The target here is a lattice parameter a of 11.79 Å for K2InBiI6 (Fm-3m), accepted within 0.04 Å. Runs at different values of the pressure are calculated with PBEsol in VASP until one meets it. Runs are available only at the following settings: 0, 1.5, 3 and 4.5 GPa.

The search starts at 0 GPa, where the result is 12.33 Å.
The current result is too high. Since pressure usually shortens the lattice parameters, the next setting is chosen on the side that corrects this, which is 3 GPa. It gives 11.77 Å.
The search is complete after two runs, because this value is within the tolerance.
If the results are interpolated, the setting for exactly 11.79 Å comes out at about 2.89 GPa.